The aim of this part is to find the pressure at which the electronic permittivity of Sc2GaN3 (Immm) reaches 9.550, to within 0.020, using PBE calculations in VASP. Only the settings 0, 5, 10 and 20 GPa were available for the runs.

The first run, at 0 GPa, gives 9.854. Run one used an end setting and came out too high. That leaves settings on one side only. Next is 10 GPa, which gives 9.656.

A straight line through the last two runs reaches the target at about 15.4 GPa, so the next run was made at the nearest available setting, 20 GPa, which gives 9.547. This value is sufficiently close to the target, and so no further runs were needed.